### Screening crystals that contain zinc for a target longitudinal speed of sound

Using Stillinger-Weber in LAMMPS, candidates from 12 crystals that contain zinc are calculated in turn to find a longitudinal speed of sound of 5.18 km/s, within 0.08 km/s.

The candidates, with mean nearest-neighbour distance as known from earlier calculations:

```json
[
  {"candidate": "ZnS", "structure": "R3m", "mean nearest-neighbour distance (Å)": 2.341},
  {"candidate": "Zn4TeS3", "structure": "Cm", "mean nearest-neighbour distance (Å)": 2.398},
  {"candidate": "Zn3Se2S", "structure": "I-4m2", "mean nearest-neighbour distance (Å)": 2.410},
  {"candidate": "ZnCd3TeSeS2", "structure": "Pm", "mean nearest-neighbour distance (Å)": 2.520},
  {"candidate": "Zn2CdHg5Se4S4", "structure": "Amm2", "mean nearest-neighbour distance (Å)": 2.483},
  {"candidate": "Zn4Te2SeS", "structure": "Amm2", "mean nearest-neighbour distance (Å)": 2.471},
  {"candidate": "Zn2TeS", "structure": "P-4m2", "mean nearest-neighbour distance (Å)": 2.456},
  {"candidate": "ZnCd2HgTe4", "structure": "P3m1", "mean nearest-neighbour distance (Å)": 2.734},
  {"candidate": "Zn3HgTe2SeS", "structure": "Cm", "mean nearest-neighbour distance (Å)": 2.489},
  {"candidate": "Zn8Te3Se2S3", "structure": "Pm", "mean nearest-neighbour distance (Å)": 2.446},
  {"candidate": "ZnCd2Hg2Te5", "structure": "Imm2", "mean nearest-neighbour distance (Å)": 2.756},
  {"candidate": "Zn8TeSe2S5", "structure": "Pm", "mean nearest-neighbour distance (Å)": 2.390}
]
```

Among crystals that contain zinc, a larger mean nearest-neighbour distance has mostly gone with a lower longitudinal speed of sound in earlier results, so that guides which candidate to try.

First candidate: Zn2CdHg5Se4S4, with a longitudinal speed of sound of 3.76 km/s. That is below the target, so the next candidate should have a smaller mean nearest-neighbour distance: ZnS, whose mean nearest-neighbour distance is 2.341 Å. It gives 5.16 km/s. This is the crystal sought, and the search ends.